# Tuning the minimum direct gap of ZrHf3O8 (P-42m) by strain along [001] under uniaxial stress

My aim in this section is to find the strain along [001] under uniaxial stress at which ZrHf3O8 (P-42m) attains a minimum direct gap of 4.16 eV, to within 0.02 eV. The calculations were done with PBEsol, using VASP 6.6.1. The available data are limited to the settings -2, -1, 0, +1 and +2 %.

The first run, at 0 %, gives 4.45 eV. The value is above the target, and a single run does not show which way to go. A second calculation at -1 % gives 4.32 eV. A linear estimate from the last two results places the target near -2.2 %. I therefore ran at -2 %, the closest setting available, which gives 4.17 eV. This lies within the tolerance of the target, so I end the search here, after three runs.